# Search among crystals of space group R3m for a crystal with a set elastic constant C12

It is to be found which of 10 crystals of space group R3m reaches an elastic constant C12 of 134 GPa to within 4 GPa. For this, LDA calculations in Quantum ESPRESSO are run on one candidate at a time.

For each candidate, the formation energy has been determined in earlier calculations. These values are collected in the table below.

| candidate | formation energy (eV/atom) |
|---|---|
| Al4AsP3 | -0.5643 |
| MgHgS2 | -0.8699 |
| YSc2AlN4 | -1.9720 |
| TiSi4C5 | -0.1936 |
| BeHgS2 | -0.5810 |
| Al2SbAs | -0.2721 |
| BN | -1.5321 |
| AlB3As2P2 | -0.1353 |
| Be3CdSe3S | -0.7368 |
| KNbO3 | -2.8998 |

Earlier results for crystals of space group R3m show that those with a higher formation energy mostly have a lower elastic constant C12. This trend is used to guide the choice of candidates.

A first calculation was made for Be3CdSe3S, giving 49 GPa. The value is too low. The search moves to a lower formation energy. For YSc2AlN4, with -1.9720 eV/atom, the result is 134 GPa. The result matches the target, 134 GPa, and this crystal is accepted. The search is completed after two runs.